To find at which biaxial strain in the (0001) plane the mean nearest-neighbour distance of ZrNbCN (R3m) comes to 2.2444 Å, within 0.0020 Å, we ran calculations with PBEsol in VASP. Calculations can be run only at the following settings: -1, 0, +1 and +2 %.

The first run, at 0 %, gives 2.2333 Å.

The value so far is too low. Since stretching a crystal usually moves its atoms apart, the next run moves to +2 %, which gives 2.2545 Å.

A linear estimate from the last two runs puts the target at about +1.0 %. We run the nearest available setting, +1 %, and get 2.2439 Å.

The value falls within the tolerance of the target, which completes the search in three runs.